# Biaxial strain in the (0001) plane as a control parameter for the band gap of LaYAl2O6 (R32)

For LaYAl2O6 (R32), the biaxial strain in the (0001) plane required to bring the band gap to 4.487 eV, within 0.008 eV, was established by a series of PBE calculations with CP2K 2026.2. The search is limited to the values -2.4, -1.6, -0.8 and 0 %, at which calculations can be performed.

The search was started at 0 %, where 4.648 eV was found.

The first run sat at the edge of the available settings and exceeded the target. The search therefore moved inward to -0.8 %, where the result was 4.626 eV.

Since the previous change was insufficient though correct in direction, the next run was made further on, at -1.6 %, yielding 4.568 eV.

The target is reached at about -2.72 % according to a straight line through the last two results. At -2.4 %, the closest available setting, 4.484 eV was found.

This meets the target: at -2.4 %, a value of 4.484 eV is obtained, close to 4.487 eV, after four runs.